Using vdW-DF-cx in SIESTA 5.4.2, we calculate the band gap of 11 crystals that contain indium one at a time until one reaches 0.662 eV, within 0.090 eV. All calculations start from crystal structures that were first relaxed with PBE. The following table gives the mean atomic mass, already available for all candidates.

<table>
<tr><th>candidate</th><th>structure</th><th>mean atomic mass (u)</th></tr>
<tr><td>Ga3In2Sb2As3</td><td>Imm2</td><td>90.71</td></tr>
<tr><td>Hf2In2O7</td><td>C2/m</td><td>63.51</td></tr>
<tr><td>Ga2InAs3</td><td>P3m1</td><td>79.84</td></tr>
<tr><td>In3AuAs3P</td><td>Amm2</td><td>99.65</td></tr>
<tr><td>AlIn5N6</td><td>P31m</td><td>57.09</td></tr>
<tr><td>In4SbAs2P</td><td>Pmm2</td><td>95.23</td></tr>
<tr><td>AlIn4As4P</td><td>Cm</td><td>81.69</td></tr>
<tr><td>MgZnIn4O8</td><td>F-43m</td><td>48.35</td></tr>
<tr><td>Sc5InN6</td><td>Cmmm</td><td>35.30</td></tr>
<tr><td>ScGaIn2O6</td><td>R3</td><td>44.03</td></tr>
<tr><td>In2O3</td><td>Pbcn</td><td>55.53</td></tr>
</table>

Earlier results for crystals that contain indium show that those with a higher mean atomic mass mostly have a smaller band gap. This trend guides the choice among the candidates. For AlIn4As4P, the first candidate, the calculated band gap is 0.000 eV. Since the value is too low, we move to a crystal with a lower mean atomic mass, namely AlIn5N6 at 57.09 u. Its result is 0.238 eV. Being below the target, this result leads us to MgZnIn4O8, which has a lower mean atomic mass of 48.35 u. The calculation returns 1.436 eV. A straight line through the last two results puts the target at a mean atomic mass of about 54.00 u. Among the remaining candidates, In2O3 comes nearest, at 55.53 u, and it gives 0.631 eV. Since this result falls within the tolerance, this is the crystal that was sought, found after four runs.